### Tuning the electron affinity of WTe2 (single layer) by biaxial strain in its plane

The electron affinity of WTe2 (single layer) should come to 3.58 eV, within 0.02 eV. The biaxial strain in its plane that achieves this is sought with PBE in CP2K. The available settings are -0.8, 0, +0.8 and +1.6 %, and nothing in between can be run.

A first calculation at +1.6 % returns 3.80 eV.

Already at an end of the range, the first run gave a value that is too high. That leaves settings on one side only. Next is 0 %, which gives 3.58 eV. That is within the tolerance of the target, so the search ends.